# Tuning the mean nearest-neighbour distance of BN (wurtzite) through the thickness of a film with (10-10) faces

We want to find the thickness of a film with (10-10) faces at which the mean nearest-neighbour distance of BN (wurtzite) reaches 1.5137 Å, within 0.0060 Å. To answer this, we run PET-OMat-S calculations in UPET 0.3.1. We are restricted here to a fixed set of settings, namely 6.6, 11.1, 15.5 and 19.9 Å.

The first run, at 15.5 Å, gives 1.5284 Å. We are too high so far, but one point alone does not show the direction. A run at 19.9 Å gives 1.5367 Å. That took us further from the target, so we try 6.6 Å instead, on the other side, and obtain 1.4230 Å. Since the target falls between the values at 6.6 Å and 15.5 Å, the next run is at 11.1 Å, between these two settings. We obtain 1.5135 Å. This is within the tolerance, so the search ends here.

Let us collect the runs from this section in one table, keeping the order in which they were done.

\begin{tabular}{lr}
\hline
thickness (Å) & mean nearest-neighbour distance (Å) \\
\hline
15.5 & 1.5284 \\
19.9 & 1.5367 \\
6.6 & 1.4230 \\
11.1 & 1.5135 \\
\hline
\end{tabular}